**Finding the biaxial strain in the (100) plane that gives Cs6ZnSnS6 (Cm) a chosen in-plane stress**

This section describes how I searched for the biaxial strain in the (100) plane at which the in-plane stress of Cs6ZnSnS6 (Cm) equals −0.57 GPa within 0.08 GPa, with calculations at the PET-MAD-S 1.6 level in UPET 0.3.1. Only -2.4, -1.2, +1.2 and +2.4 % can be used as settings.

At −1.2 %, the first calculation yields −0.37 GPa.

The value so far is too high. Since more stretching needs more tensile stress, I moved to −2.4 %, which gave −0.75 GPa. I could not find a setting within the tolerance. The target of −0.57 GPa falls between the results for the adjacent settings −2.4 % and −1.2 %. The nearest result is that of −2.4 %, −0.75 GPa. Linear interpolation between the two gives an estimate of about −1.8 % for the target.